Finding the biaxial strain in the (100) plane at which NbMo (Cmmm) reaches a chosen volume per atom

The aim here is a volume per atom of 17.007 Å³ for NbMo (Cmmm), accurate to 0.060 Å³, and the setting to vary is the biaxial strain in the (100) plane. All runs use SCAN in GPAW. The calculations are limited to a fixed set of settings, namely -1.5, 0, +1.5 and +3 %, and no values in between are available.

At 0 %, the starting point, the result is 16.561 Å³.

The value so far is too low. Since stretching a crystal usually gives it more volume, the next setting should lie on the side this indicates, and so we take +1.5 %, which gives 16.872 Å³.

That moved toward the target without reaching it. The next run is further on, at +3 %, and gives 17.191 Å³.

Here the search ends without a match. The settings +1.5 % and +3 % are neighbours, and the target of 17.007 Å³ falls between their results, but neither result lies within the tolerance. The closer of the two is +1.5 %, at 16.872 Å³. A straight line between the two results would reach the target at about +2.1 %.

For reference, all of these runs are collected here in the order they were carried out.

```
strain (%)  volume per atom (Å³)
0                         16.561
1.5                       16.872
3                         17.191
```